At which strain along [100] under uniaxial stress does the mean nearest-neighbour distance of Ga3In2SbAs4 (I-4m2) reach 2.5441 Å, within 0.0005 Å? Calculations with PBEsol in VASP answer this. Calculations can be done at -1, 0, +1 and +2 % and at no other setting.

The search begins at 0 %, with a result of 2.5418 Å. It is known that stretching a crystal usually moves its atoms apart. With the current value too low, the search continues at +2 %, which yields 2.5461 Å. A straight line through the two latest results crosses the target near +1.1 %. The closest available setting is +1 %, and it yields 2.5442 Å. This agrees with 2.5441 Å to within the tolerance, and the search is complete.